## A crystal with a chosen band gap among crystals of two elements

We search 10 crystals of two elements for one with a band gap of 4.633 eV within 0.200 eV, calculating the band gap with PBEsol in CP2K 2026.2 for one candidate at a time. The structures come from a prior relaxation with PBE.

For every candidate, the mean atomic mass is already known and appears in the following table.

| candidate | structure | mean atomic mass (u) |
|---|---|---|
| CrSi2 | P6_422 | 36 |
| SiO2 | rutile | 20 |
| InCu2 | P6_3/mmc | 81 |
| Ti2C | Fd-3m | 36 |
| SiO2 | C222_1 | 20 |
| Y2O3 | R-3c | 45 |
| VO2 | P4_2/mnm | 28 |
| LaY | NiAs type | 114 |
| In2O3 | R-3c | 56 |
| TiAs | P6_3/mmc | 61 |

The choice follows a trend from earlier results for crystals of two elements: those with a higher mean atomic mass mostly show a smaller band gap.

A first calculation for InCu2 gives 0.000 eV. To bring the value up, we select SiO2 (rutile), whose mean atomic mass of 20 u is lower, and obtain 4.614 eV. This crystal is the one sought, and the search ends.